### The pressure that gives Al2GaBN4 (Pm) a chosen lattice parameter c

The target is a lattice parameter c of 5.1922 Å for Al2GaBN4 (Pm), with a tolerance of 0.0030 Å. The setting varied is the pressure. Each run uses r2SCAN in the unnamed plane-wave code. Calculations could be carried out at 0, 3, 6 and 12 GPa and at no other settings.

At 0 GPa, the calculation yields 5.2292 Å.

The value obtained so far is too high. Since pressure usually shortens the lattice parameters, the search moves to 6 GPa. This run gives 5.1923 Å. The result is within the tolerance. No further runs are needed.